My aim was a crystal with a minimum direct gap of 3.30 eV, within 0.20 eV, chosen from 9 crystals of two elements. I calculated each candidate's minimum direct gap in turn with revPBE in ABINIT 10.8.3.

Here is the mean atomic mass of each candidate, known in advance:

```json
[
  {"candidate": "SiO2 (I4_1/amd)", "mean atomic mass (u)": 20},
  {"candidate": "MgSe (rock salt)", "mean atomic mass (u)": 52},
  {"candidate": "MgO (rock salt)", "mean atomic mass (u)": 20},
  {"candidate": "AlAs (zinc blende)", "mean atomic mass (u)": 51},
  {"candidate": "Li2O (antifluorite)", "mean atomic mass (u)": 10},
  {"candidate": "Li2S (antifluorite)", "mean atomic mass (u)": 15},
  {"candidate": "BP (zinc blende)", "mean atomic mass (u)": 21},
  {"candidate": "SiO2 (Fd-3m)", "mean atomic mass (u)": 20},
  {"candidate": "InP (wurtzite)", "mean atomic mass (u)": 73}
]
```

Among crystals of two elements, earlier results suggest that a higher mean atomic mass mostly goes with a smaller minimum direct gap. That gave me a way to choose.

I began with Li2S and got 4.20 eV.

The result is above the target, so I picked BP, whose mean atomic mass is higher at 21 u. It gives 3.40 eV.

So this is the crystal the search was meant to find.